At which strain along [100] under uniaxial stress does the transverse strain of Si5Ge6Sn (Pm) reach 0.33 %, within 0.03 %? I ran r2SCAN calculations in VASP 6.6.1 to find out. The settings we could run are -1.6, -0.8, +0.8 and +1.6 %. Nothing in between was computed.

First run at -0.8 %: 0.16 %. The value so far is too low. Since a crystal that is stretched in one direction usually shrinks across it, the next run goes to -1.6 %, which gives 0.32 %. Good enough. The search ends here, after two runs in total.